For Li4NCl (R-3m), the biaxial strain in the (10-10) plane giving a static permittivity of 9.17, to within 0.07, was sought through a series of calculations with PBEsol in VASP. Calculations could be carried out only at -1.5, 0, +1.5 and +3 %.

Starting at 0 %, the calculation returned 9.45.

The value lay above the target. Since a single run gave no direction, a second was made at +1.5 %, giving 9.88.

A straight line through the last two runs reached the target at about -1.0 %. The nearest available setting, -1.5 %, gave 9.17.

This was within the tolerance, and the search ended.